Target: a maximum zone-centre phonon frequency without LO shift of 497.44 cm⁻¹, within 20.00 cm⁻¹, among 11 crystals of two elements. Method: SCAN in GPAW, one candidate per run. The table below summarises the mean nearest-neighbour distance for each candidate, taken from earlier calculations.

```
candidate     structure  mean nearest-neighbour distance (Å)
Li2S       antifluorite                                2.468
InAs        zinc blende                                2.634
CdTe          rock salt                                3.023
SiGe        zinc blende                                2.401
CoSi2          fluorite                                2.300
CsCl          rock salt                                3.477
Al2Ru            I4/mmm                                2.575
SiGe               Pmma                                2.383
GaNi          CsCl type                                2.482
NbC           rock salt                                2.234
Al3Cu        Cu3Au type                                2.747
```

The choice of candidates is guided by a trend seen in earlier results for crystals of two elements: where the mean nearest-neighbour distance is larger, the maximum zone-centre phonon frequency without LO shift is mostly lower. The first candidate is SiGe (zinc blende), with a maximum zone-centre phonon frequency without LO shift of 418.74 cm⁻¹. Since the value is too low, the next crystal should have a smaller mean nearest-neighbour distance. The choice is CoSi2, at 2.300 Å, and it yields 345.01 cm⁻¹. CoSi2 takes the value further from the target, not closer, which shows that the mean nearest-neighbour distance is only part of the picture. The search carries on. Since the value is too low, the next crystal should have a smaller mean nearest-neighbour distance. The choice is NbC, at 2.234 Å, and it yields 507.16 cm⁻¹. The deviation is within the tolerance. The crystal sought has therefore been found after three runs.